The question is which of 9 crystals of three elements has a phonon-limited resistivity at 300 K of 64.6 μΩ cm, within 0.7 μΩ cm. The phonon-limited resistivity at 300 K is calculated for one candidate at a time with PBEsol in the unnamed plane-wave code.

From earlier calculations, the Drude plasma energy of each candidate is already known:

```
candidate         Drude plasma energy (eV)
NbAlC (R3m)                          3.838
ZrTi2N3 (P-3m1)                      7.088
NiIrSi2 (Pmm2)                       4.715
NiCu2Pt (I4/mmm)                     5.901
NbWGe4 (P4/mmm)                      3.918
W2MoC3 (P-6m2)                       3.635
NbPtRh2 (P4/mmm)                     4.857
V3WSi2 (Fmm2)                        3.583
HfTaMo4 (Cmmm)                       6.580
```

In crystals of three elements, the Drude plasma energy and phonon-limited resistivity at 300 K have tended to move in opposite directions in earlier results: a higher Drude plasma energy mostly means a lower phonon-limited resistivity at 300 K. That guides the search.

The first candidate, HfTaMo4, gives 5.4 μΩ cm. That is too low, so the next candidate should have a lower Drude plasma energy: W2MoC3, with 3.635 eV. It gives 10.0 μΩ cm. The value is below the target. A crystal with a lower Drude plasma energy is needed, so I took V3WSi2 (Drude plasma energy of 3.583 eV), and it gives 64.5 μΩ cm. This crystal matches the target within tolerance, which ends the search.